## Finding the biaxial strain in the (001) plane that gives Sc2AlN3 (Immm) a chosen strain normal to the plane

At what biaxial strain in the (001) plane does the strain normal to the plane of Sc2AlN3 (Immm) reach -0.6 %, within 0.1 %? We answer this with calculations using LDA in SIESTA. Only the following settings are available for runs: -3, -1.5, +1.5 and +3 %.

Starting at +3 %, we find -1.2 %.

Here a crystal that is stretched in a plane usually gets thinner across it. With the value so far too low, that places the next run at -1.5 %, and the result there is 0.7 %.

A straight line through the last two runs reaches the target at about +1.6 %. The nearest available setting is +1.5 %, which gives -0.6 %.

This result is close enough to the target of -0.6 %, and we stop here after three runs.